A series of PBEsol calculations in the unnamed plane-wave code was undertaken to establish the share of Zr replaced by Hf at which the lattice parameter c of Zr2NiPtGe2 (P-4m2) lies within 0.004 Å of 18.082 Å. Only the settings 0, 33.3, 66.7, 83.3 and 100 % are open to calculation in the present work.

The initial run was made at 100 % and produced 18.035 Å. The starting setting was the most extreme one available. Its value fell short of the target. Settings on the far side do not exist, so the search moved the other way. With 83.3 %, the value is 18.047 Å. On a straight-line estimate through the last two results, the target lies at about 35 %. The next run was therefore made at 33.3 %, the nearest possible setting, and gave 18.084 Å. This value agrees with the target of 18.082 Å within the tolerance, and the search ends here.

The runs described above are listed below in the order in which they were carried out.

```
share replaced (%)   c (Å)
100                 18.035
83.3                18.047
33.3                18.084
```